## Share of Mn replaced by Fe as a means of setting the formation energy of Mn3Co2Ni7 (P2/m)

For Mn3Co2Ni7 (P2/m), we seek the share of Mn replaced by Fe that brings the formation energy to -0.0822 eV/atom, allowing a deviation of 0.0007 eV/atom. The values come from MACE calculations with MACE-MPA-0. Calculations are available at 0, 33.3, 66.7 and 100 % and at no other settings.

We begin at 33.3 %, where the calculation yields -0.0746 eV/atom.
The value exceeds the target, but one run alone does not reveal which way the setting should change. A second run at 66.7 % gives -0.0682 eV/atom.
Having gone in the wrong direction, the search continues on the opposite side at 0 %, where the result is -0.0823 eV/atom.
This lies within the tolerance of the target, and the search ends after three runs.